In this exercise, the biaxial strain in the (001) plane is varied until the maximum zone-centre phonon frequency without LO shift of TiSi2O6 (C2) lies within 0.6 cm⁻¹ of 1082.7 cm⁻¹. The maximum zone-centre phonon frequency without LO shift is calculated with PBE in the unnamed code. You may choose from -1.5, -0.75, 0, +0.75 and +1.5 %, and no other settings are possible.

The first run, at 0 %, gives 1085.9 cm⁻¹. The value is too high. One run alone does not tell the direction, so we try +0.75 % next and get 1089.1 cm⁻¹. A straight line through the last two runs reaches the target at about -0.75 %. The nearest available setting is -0.75 %, which gives 1083.0 cm⁻¹. The target of 1082.7 cm⁻¹ is now met within the tolerance, and the search is complete.

In the table that follows, the runs described above are given in the same order as they were run.

```
strain (%)  max. phonon at Γ, no LO shift (cm⁻¹)
0                                         1085.9
0.75                                      1089.1
-0.75                                     1083.0
```